# Finding the pressure that gives GaCuSe2 (I-42d) a chosen maximum zone-centre phonon frequency without LO shift

The question here is at which pressure the maximum zone-centre phonon frequency without LO shift of GaCuSe2 (I-42d) reaches 235.12 cm⁻¹, within 1.00 cm⁻¹. We answer it with PET-OMat-S calculations in UPET. Keep in mind that runs are possible only at 0, 1, 2, 3 and 4 GPa, and at no other setting.

The first run is at 0 GPa, and it gives 229.51 cm⁻¹. Starting at the edge of the available settings gave a value below what we want. Nothing lies past that edge, so the search can only continue inward, with 1 GPa. That run gives 235.35 cm⁻¹. This is close enough to 235.12 cm⁻¹, and we can stop after two runs. If we interpolate between the runs, we would hit exactly 235.12 cm⁻¹ at about 0.96 GPa.